Which of 11 crystals that contain nitrogen has a density of 6.52 g/cm³, within 0.10 g/cm³? Candidates are calculated one by one with PBEsol in VASP.

Candidates with their known mean atomic mass:

\begin{tabular}{lrr}
\hline
candidate & structure & mean atomic mass (u) \\
\hline
Ti2NbN3 & Cmmm & 38.44 \\
Ta2WCN2 & Pm & 97.63 \\
ZrTi2N3 & Immm & 38.16 \\
Y2AlBN4 & Pm & 33.95 \\
La3YN4 & Pm-3m & 70.21 \\
Ti2VCN2 & Imm2 & 31.12 \\
BiSbN2O & Cc & 74.95 \\
NbMo3C2N2 & P3m1 & 54.10 \\
Al6InAs2N5 & Imm2 & 35.47 \\
SiGePbN4 & I2\_12\_12\_1 & 51.99 \\
GaIn5As2N4 & P31m & 70.81 \\
\hline
\end{tabular}

Among crystals that contain nitrogen, those with a higher mean atomic mass mostly have a higher density, according to earlier results. The choice follows that.

1. The first candidate is Ta2WCN2. Its density comes out as 14.50 g/cm³.
2. To bring the value down, the next candidate has a lower mean atomic mass: Y2AlBN4 (33.95 u). It returns 5.08 g/cm³.
3. A straight line through the last two results puts the target at a mean atomic mass of about 43.68 u. Closest among those left is Ti2NbN3 (38.44 u), which gives 6.55 g/cm³.

That matches 6.52 g/cm³ within the tolerance, so this is the crystal.